# Locating a wanted density among crystals that contain rhenium

The search covers 10 crystals that contain rhenium and seeks a density of 7.39 g/cm³, within 0.30 g/cm³, using PBE in CP2K for one candidate after another. The table below gives the known mean atomic mass for all candidates.

| candidate | structure | mean atomic mass (u) |
|---|---|---|
| CrReW2O12 | I4/mmm | 49.9 |
| BaSrCaReS6 | I-4 | 64.4 |
| NbRe | Cmmm | 139.6 |
| TiNb2Re | P2/m | 105.0 |
| ReO3 | ReO3 type | 58.6 |
| LaReBiSb | I4/mmm | 164.0 |
| TiRe2Mo | Heusler | 129.1 |
| LuAlNiRe | F-43m | 111.7 |
| Ni4Re | I4/m | 84.2 |
| YRe2SiC | Cmcm | 100.3 |

For crystals that contain rhenium, earlier results link a higher mean atomic mass to a higher density in most cases. The choice of the next candidate follows this trend.

The search starts with LaReBiSb, whose density comes out at 10.26 g/cm³. That is too high, so the next candidate has a lower mean atomic mass: TiRe2Mo, with a mean atomic mass of 129.1 u. It gives 14.05 g/cm³. With TiRe2Mo, the result drifts away from the target, so the rule based on the mean atomic mass does not hold here. Since the value lies above the target, the search picks CrReW2O12, whose mean atomic mass of 49.9 u is lower. It gives 6.25 g/cm³. A straight line through the last two results reaches the target at a mean atomic mass near 61.5 u. Nearest among those left is ReO3 (58.6 u), with a result of 7.32 g/cm³. This matches the target of 7.39 g/cm³, and the search ends after four runs.